Let's find, for ScInCu2O4 (P2/m), the biaxial strain in the (001) plane at which the density is 5.336 g/cm³, allowing 0.007 g/cm³ either way. The calculations are done with PBE in VASP. Here the choice is fixed in advance: a run is possible at -1, -0.5, 0, +0.5 and +1 % and at no other setting.

Our first run is at 0 %, and it returns 5.303 g/cm³.

Here is the reasoning. The value is too low, and stretching a crystal usually lowers its density. Following that, we pick -1 % and get 5.378 g/cm³.

Put a straight line through the last two results and it crosses the target around -0.44 %. The closest setting on offer is -0.5 %, which gives 5.340 g/cm³.

So we are within the tolerance of the target and can stop here.